The goal is a minimum direct gap of 0.698 eV, within 0.020 eV, among 8 crystals of space group I-4. The candidates are calculated one by one with PBEsol in FLEUR MaX-R8.1. The crystal structures used here had been relaxed beforehand with HSE06.

The mean atomic mass is already known for every candidate and is listed below.

| candidate | mean atomic mass (u) |
|---|---|
| Zn2GaPN4 | 36 |
| Be2GeSnAs4 | 64 |
| ZnCdSi2As4 | 67 |
| BeCdSi2As4 | 60 |
| InAgGeSe4 | 87 |
| NaGa2AgTe4 | 98 |
| Cd2SiSnP4 | 62 |
| Mg2SiSnAs4 | 62 |

Earlier results for crystals of space group I-4 show that those with a higher mean atomic mass mostly have a smaller minimum direct gap, and this guides which candidate to try next. A first calculation for Cd2SiSnP4 gives a minimum direct gap of 1.099 eV. The target lies below this value. The next crystal should have a higher mean atomic mass, and ZnCdSi2As4, at 67 u, is chosen. Its result is 0.758 eV. That is too high, so a crystal with a higher mean atomic mass is next: InAgGeSe4, whose mean atomic mass is 87 u. It gives 0.912 eV. The result for InAgGeSe4 moved away from the target, against the rule of thumb, so the mean atomic mass is clearly not all that counts. The search continues. Because the result is too high, we choose NaGa2AgTe4 next, whose mean atomic mass of 98 u is higher. Its value is 0.710 eV. That matches the target of 0.698 eV closely enough, and this crystal is the one the search was after.